Volume per atom of Ba2ZrTiO6 (P4/mmm) tuned by strain along [110] under uniaxial stress

Aim of this series: the strain along [110] under uniaxial stress giving Ba2ZrTiO6 (P4/mmm) a volume per atom of 13.52 Å³ within 0.01 Å³, found from runs with PBEsol in VASP. Only the settings -1.6, -0.8, 0, +0.8 and +1.6 % were available for runs.

Run 1 was made at 0 % and gave 13.62 Å³. Result too high. Because stretching a crystal usually gives it more volume, the search moved to -0.8 %, which returned 13.57 Å³. Fitting a straight line to the last two runs gave about -1.60 %. The closest setting on hand, -1.6 %, was run next and gave 13.51 Å³. That met the target within the tolerance. The search was closed after three runs.